At which biaxial strain in the (0001) plane does the volume per atom of Cr2WMoN4 (P3m1) reach 9.08 Å³, within 0.02 Å³? To answer this, we ran LDA calculations in SIESTA. Runs exist for 0, +0.8, +1.6 and +2.4 % and for no other settings.

The first run, at 0 %, gives 8.78 Å³. So far the result is too low. We know that stretching a crystal usually gives it more volume, so the search moves to +1.6 %. That run gives 8.99 Å³. From the last two runs, a linear estimate gives roughly +2.29 %. The next run is at +2.4 %, the nearest available, and gives 9.09 Å³. That result is within the tolerance, which ends the search.